Finding the pressure that gives ZrVN2 (R-3m) the wanted lattice parameter a

The task was to determine the pressure that brings the lattice parameter a of ZrVN2 (R-3m) to 3.067 Å within 0.001 Å. I used PBEsol in VASP for this. Please keep in mind that the runs are restricted to 0, 2, 4, 6 and 8 GPa.

The first run, at 4 GPa, gave 3.075 Å.

It is known that pressure usually shortens the lattice parameters. As the value was too high, the next run used 6 GPa, and the result was 3.068 Å. As this is within the tolerance, no further runs were needed. The search took two runs in total.